## Workflow record: band gap of HgH4C3I2N (P-1) controlled by pressure

The aim was to find the pressure at which the band gap of HgH4C3I2N (P-1) reached 1.949 eV, within 0.050 eV. Calculations with SCAN+rVV10 in VASP 6.6.1 were used to answer this. The geometries had been relaxed with a different method, r2SCAN+D3(BJ), prior to these calculations. Runs were possible only at the following settings: 0, 2, 4 and 8 GPa.

A first calculation was made at 0 GPa. The result was 2.405 eV. A value that was too high came from the first run, which had used the setting at the end of the range. The search therefore continued with 4 GPa on the only side left, and this run gave 1.776 eV. Following a straight line through the last two points, the target was expected at about 2.9 GPa. The next run, at 2 GPa, gave 1.979 eV. This was within the tolerance of the target, and the search ended after three runs.